Finding a crystal with a given shear modulus among crystals of four elements

We want a crystal among 10 crystals of four elements whose shear modulus is 117.6 GPa to within 5.0 GPa. Each candidate is calculated separately with PET-OMat-S in UPET. Known volumes per atom from earlier calculations, one per candidate:

\begin{tabular}{lr}
\hline
candidate & volume per atom (Å³) \\
\hline
In4Sb2AsP (Pm) & 32.3 \\
Li6VPO8 (Pm) & 10.4 \\
Ta2NbMoC3 (Pm) & 12.2 \\
AlGa3Sb2As2 (Fmm2) & 26.9 \\
HfNb2CN2 (C2/m) & 11.5 \\
Cs2Mg2BiSb (P4mm) & 38.7 \\
AlGa2In3As6 (P3m1) & 26.7 \\
TiNbVN3 (P-6m2) & 9.9 \\
TaCrMo2P4 (Pmm2) & 14.3 \\
Mn6Co2CN (P4/mmm) & 10.9 \\
\hline
\end{tabular}

Earlier results for crystals of four elements show that those with a larger volume per atom mostly have a lower shear modulus. This guides the choice. For Cs2Mg2BiSb, the first candidate, the calculated shear modulus is 10.8 GPa. The result lies below the target. A crystal with a smaller volume per atom comes next, AlGa2In3As6 (26.7 Å³), and gives 29.3 GPa. This is too low, so the next candidate has a smaller volume per atom: Ta2NbMoC3, at 12.2 Å³. It gives 115.4 GPa. This is the crystal the search was looking for. It took three runs.